**Formation energy of crystals of space group C2/c that contain sulfur: locating a target value**

Problem: which of 8 crystals of space group C2/c that contain sulfur has a formation energy of -0.4190 eV/atom, within 0.0400 eV/atom? The formation energy is calculated with MACE-MPA-0 in MACE 0.3.16, one candidate at a time.

From earlier calculations, the mean nearest-neighbour distance of every candidate is known. The values are:

\begin{tabular}{lr}
\hline
candidate & mean nearest-neighbour distance (Å) \\
\hline
SnPb2TeS2 & 2.973 \\
CsGaS2 & 2.671 \\
La2SO6 & 1.894 \\
NaMgAlS3 & 2.348 \\
RbFeS2 & 2.443 \\
LaNbS4 & 2.446 \\
LiSbS2 & 2.553 \\
Pb2TeS5 & 2.574 \\
\hline
\end{tabular}

In earlier results for crystals of space group C2/c that contain sulfur, the mean nearest-neighbour distance and the formation energy mostly rise together: a larger mean nearest-neighbour distance, a higher formation energy. This trend guides the search among the candidates.

First candidate: La2SO6, with -2.9224 eV/atom.

Too low, so a larger mean nearest-neighbour distance is chosen: CsGaS2, at 2.671 Å. Result: -1.0765 eV/atom.

From the last two results, a straight line places the target near a mean nearest-neighbour distance of 2.948 Å. Nearest among those left: SnPb2TeS2 (2.973 Å). Result: -0.4222 eV/atom.

This is the crystal that was looked for. The search took three runs.